**Matching a required effective electron mass within crystals that contain phosphorus**

This memo records a search among 10 crystals that contain phosphorus for an effective electron mass of 0.363 mₑ within 0.020 mₑ, calculating one candidate at a time with WC in SIESTA 5.4.2. Before these calculations, all structures had been relaxed with PBEsol.

For each candidate, minimum direct gap is already available from earlier calculations:

```
candidate,structure,minimum direct gap (eV)
Al4AsP3,R3m,2.095
Al3As2P,P3m1,2.231
AlIn5P6,P-4m2,0.998
Ga5SbAs2P2,Imm2,0.458
SiP2O7,P6_3/m,6.066
Li16Ta2P8O,R-3,1.896
Cs2PNO6,Pm,2.988
GaIn4P5,R3m,0.547
Al4GaAs2P3,R3m,1.744
AlGa2As2P,C2,1.342
```

For crystals that contain phosphorus, earlier results show that those with a larger minimum direct gap mostly have a larger effective electron mass. The next candidate is chosen on this basis. AlGa2As2P is calculated first. Its effective electron mass is 0.099 mₑ. To raise the value, a crystal with a larger minimum direct gap is taken: Cs2PNO6, at 2.988 eV. Its result is 1.107 mₑ. A straight line through the last two results places the target at a minimum direct gap of about 1.773 eV. Of the remaining candidates, Al4GaAs2P3 is nearest, at 1.744 eV, and gives 0.332 mₑ. By a linear estimate from the last two results, the target lies at a minimum direct gap near 1.794 eV. Li16Ta2P8O, at 1.896 eV, is the closest remaining candidate and gives 0.506 mₑ. Search closed without a match. The results so far and the search rule place the wanted crystal at a minimum direct gap between 1.744 eV and 1.896 eV. None of the untried candidates falls in that interval. Closest result: Al4GaAs2P3, at 0.332 mₑ.